**Screening crystals of space group P4mm that contain nitrogen by Debye temperature**

The aim is to find, among 15 crystals of space group P4mm that contain nitrogen, one with a Debye temperature of 865.48 K, within 10.00 K. Candidates are calculated one by one with PET-OMat-S in UPET.

Earlier calculations provide these volumes per atom for the candidates:

```
candidate,volume per atom (Å³)
TaCr2WN2,11.0
Zr2TaWN2,14.7
Nb2CrMoN2,12.0
HfWMo2N2,12.6
Hf2TaNbCN3,11.5
HfV2WN2,11.9
V2CrWN2,10.5
NbCr2MoN2,11.0
ScAl2GaN4,9.7
Ta3Cr3N4,10.8
Ta2CrWN2,11.9
Hf2TaWN2,14.2
TaNbCr2N2,11.3
Cr2WMoN2,10.7
Hf2WMoN4,10.9
```

Within crystals of space group P4mm that contain nitrogen, earlier results indicate that the Debye temperature is mostly lower where the volume per atom is larger. This guides which candidate comes next.

First calculated is Nb2CrMoN2: 585.23 K. Below the target. Next is V2CrWN2, whose volume per atom is smaller at 10.5 Å³, giving 556.64 K. Contrary to the rule, the result for V2CrWN2 is further from the target. Other factors besides the volume per atom play a part, and the search proceeds. A smaller volume per atom should raise the result, so ScAl2GaN4 (9.7 Å³) follows and gives 871.50 K. This crystal fits the target, and no further candidates are needed.